### The strain along [1-100] under uniaxial stress at which AlInCu2O4 (P-3m1) reaches a set volume per atom

Runs with MACE-MPA-0+D3(BJ) in MACE 0.3.16 are used to find the strain along [1-100] under uniaxial stress at which AlInCu2O4 (P-3m1) reaches a volume per atom of 12.021 Å³. A deviation of up to 0.010 Å³ is accepted. Calculations are available only at 0, +1.2, +2.4 and +3.6 %.

Run 1 is at 0 % and gives 11.947 Å³. A result that is too low calls for a change of setting. The change is chosen because stretching a crystal usually gives it more volume. +1.2 % is taken next. It yields 12.016 Å³. The target of 12.021 Å³ is reached within the tolerance. The search ends after two runs.